Matching a prescribed electron affinity within films with (101) faces

Among 15 films with (101) faces, one with an electron affinity of 2.752 eV within 0.200 eV is sought. Candidates are calculated one after another using PBEsol in GPAW 26.7.0. Values of band gap for the candidates, obtained in earlier calculations, are collected in the table below.

| candidate | crystal structure | film | band gap (eV) |
|---|---|---|---|
| LaBiTeO2(101) | – | 8 Å, La at the surface | 1.2 |
| ZrO2(101) | P4_2/nmc | 8.8 Å | 3.6 |
| SrCaF4(101) | P4/mmm | 9.7 Å | 6.5 |
| Sc2BiBrO4(101) | – | 7 Å, O at the surface | 2.8 |
| TiO2(101) | I4_1/amd | 14.0 Å | 2.4 |
| YVO4(101) | I4_1/a | 13.7 Å | 2.9 |
| BaZn2P2(101) | I4/mmm | 3.8 Å | 0.7 |
| BiSbTeO2(101) | – | 8 Å, Sb at the surface | 1.0 |
| Sc2BiSBrO3(101) | – | 7 Å, S at the surface | 2.9 |
| Bi2TeO2(101) | – | 8 Å, Bi at the surface | 1.0 |
| PtS(101) | P4_2/mmc | 9.0 Å | 0.3 |
| Ba3Zn6As4P2(101) | – | 12 Å, P at the surface | 0.4 |
| SiO2(101) | rutile | 4.5 Å | 5.3 |
| RbInTe2(101) | – | 8 Å, Rb at the surface | 1.4 |
| HfO2(101) | – | 9 Å, O at the surface | 4.2 |

For films with (101) faces, previous results show a smaller electron affinity in most cases where the band gap is larger. This relation directs the search.

YVO4(101) is taken first and gives 3.050 eV. Since the result is too high, HfO2(101) is chosen next for its larger band gap (4.2 eV). Its calculation yields 2.614 eV. This crystal is therefore the one sought, and the search ends.